The task is to find the share of Sn replaced by Ge that brings the Poisson's ratio of Sn3N4 (P6_3/m) to 0.3022, within 0.0040, with PBEsol calculations in the unnamed plane-wave code. No settings other than 0, 33.3, 66.7 and 83.3 % were accessible to the calculations.

Starting at 0 %, the result is 0.3749.

The first run, at the extreme end of the available settings, gives a value above the target, so only the settings on one side remain. The next is 66.7 %, which gives 0.3473.

The last step went the right way but not far enough, so the next run is at 83.3 %. It gives 0.3041.

This lies within the tolerance, and the search ends after three runs.